I want the strain along [001] under uniaxial stress at which YNbO4 (P2_1) has a volume per atom of 11.828 Å³, to within 0.008 Å³. To find it, I run PBEsol calculations in the unnamed code. The settings available to me are 0, +0.75, +1.5 and +2.25 %, and nothing in between.

A first run at 0 % yields 11.770 Å³. With the value too low, I use the fact that stretching a crystal usually gives it more volume and pick +0.75 % next. This gives 11.824 Å³. This is within the tolerance, so the search ends here after two runs.